This search looks for the biaxial strain in the (11-20) plane at which the maximum zone-centre phonon frequency without LO shift of MnB2 (P6/mmm) comes to 873.2 cm⁻¹, to within 4.0 cm⁻¹. PBE calculations, run in the unnamed plane-wave code. Runs are possible only at -3.6, -2.4, -1.2 and 0 %.

The first calculation, at -3.6 %, returns 959.3 cm⁻¹.

Too high on the first run, which already used an extreme setting. The search can only continue on the opposite side. -1.2 % gives 899.4 cm⁻¹.

Drawing a line through the last two results gives about -0.2 %. At 0 % the result is 871.5 cm⁻¹.

This result is close enough to 873.2 cm⁻¹, and the search ends.